To find out which strain along [010] under uniaxial stress gives TiPt3Si3Ge (Pm) a volume per atom of 15.86 Å³, within 0.01 Å³, we carry out a series of PBE calculations in CP2K. Calculations are available only at the following settings: -2, -1, 0, +1 and +2 %.

At 0 %, the first run gives 15.96 Å³.

With the result too high, we can rely on a simple physical fact: stretching a crystal usually gives it more volume. The setting that this suggests next is -2 %, and it gives 15.86 Å³. This is within the tolerance, so the search ends here after two runs.